Which of 15 crystals of space group R-3 has a band gap of 1.88 eV, within 0.10 eV? We calculate the band gap one candidate at a time with TPSS in VASP 6.6.1. All calculations start from structures relaxed earlier with PBEsol. The table below gives the known mean atomic mass of each candidate.

```
candidate   mean atomic mass (u)
Li2NbVO6                      25
Sn                           119
BaNi2As2O8                    41
Li8PbO6                       24
Ba2TaBiO6                     76
Li2NbBiO6                     41
MgTiO3                        24
AlCoO3                        27
MgSiO3                        20
BaV2Ni2O8                     37
Ge3SnO8                       39
MgTiSe3                       62
W3SnO8                        67
BaNi2P2O8                     34
Zr3SnO8                       43
```

We let earlier results for crystals of space group R-3 guide the choice. In those, the ones with a higher mean atomic mass mostly have a smaller band gap.

First up is BaNi2P2O8. Its band gap is 2.18 eV. Since the result is above the target, we pick a crystal with a higher mean atomic mass, namely Ge3SnO8 (39 u). It gives 1.33 eV. With the result below the target, the next choice is BaV2Ni2O8, which has a lower mean atomic mass of 37 u. Its result is 1.43 eV. This search ends without a hit. The guiding rule, together with the three runs made, suggests a mean atomic mass somewhere from 34 u to 37 u, yet every candidate left to try sits outside that range. The nearest value came from BaNi2P2O8, at 2.18 eV.